## Searching crystals that contain sodium for a crystal with the volume per atom I need

Out of 14 crystals that contain sodium, which one has a volume per atom of 30.63 Å³ within 1.00 Å³? Candidates are calculated one at a time with PET-MAD-S 1.6 in UPET to answer this.

The mean atomic mass, known beforehand for all candidates, is given in the table below.

| candidate | structure | mean atomic mass (u) |
|---|---|---|
| Na2MgCl4 | Pbam | 30 |
| KNa2SbCl6 | P4/m | 42 |
| NaSr2AsI2 | P-6m2 | 88 |
| Na8Tl2Br2Cl3F5 | Pm | 48 |
| Cs2NaBiI6 | Fm-3m | 126 |
| Ba6NaSc | P-6m2 | 111 |
| NaSnP | P6_3mc | 58 |
| NaNbN2 | R-3m | 36 |
| K3NaF4 | Pm-3m | 27 |
| Na2ScCuF6 | Fm-3m | 27 |
| RbNaF2 | P4/mmm | 37 |
| Na6BiSb | P-6m2 | 59 |
| KNa2BiF6 | Fm-3m | 41 |
| Na2AuSn | F-43m | 90 |

For crystals that contain sodium, earlier results show that the volume per atom is mostly larger where the mean atomic mass is higher, so the search follows that trend.

The search begins with Ba6NaSc, for which the volume per atom is 51.98 Å³. Being too high, this calls for a candidate with a mean atomic mass that is lower. Na8Tl2Br2Cl3F5, at 48 u, gives 20.19 Å³. A linear estimate from the last two results points to a mean atomic mass of roughly 69 u. The nearest remaining crystal is Na6BiSb (59 u), and its result is 29.88 Å³. That matches the target of 30.63 Å³, and the search ends after three runs.